### Adjustment of the mean nearest-neighbour distance of YB2 (P6/mmm) by strain along [11-20] under uniaxial stress

The following runs, performed with PBEsol in VASP, seek the strain along [11-20] under uniaxial stress that brings the mean nearest-neighbour distance of YB2 (P6/mmm) to 2.117 Å, with a tolerance of 0.002 Å. Calculations are available only at the following settings: -3, -2, -1 and 0 %.

The search begins at 0 %, where the result is 2.156 Å.

So far the result is too high. It is known that stretching a crystal usually moves its atoms apart. The search therefore moves to -2 %, which yields 2.131 Å.

A straight line through the last two runs reaches the target at about -3.1 %. The nearest available setting is -3 %, which gives 2.118 Å.

With this result inside the tolerance, the search is complete after three runs.